## Thickness of a film with (11-20) faces as a handle on the minimum direct gap of ZnGeN2 (R3m)

Let's find, for ZnGeN2 (R3m), the thickness of a film with (11-20) faces at which the minimum direct gap is 0.321 eV, allowing 0.030 eV either way. The calculations are done with PBE in VASP. Our options for the calculation are 4.8, 6.4, 8.1 and 9.7 Å. Any answer has to be one of these.

First we try 6.4 Å, which gives 0.743 eV. Higher than we want. A single run can't show the direction, so we take 8.1 Å next and get 0.425 eV. Since the step was in the right direction but too small, 9.7 Å is next, and it gives 0.306 eV. So 9.7 Å is our answer, with 0.306 eV, found in three runs.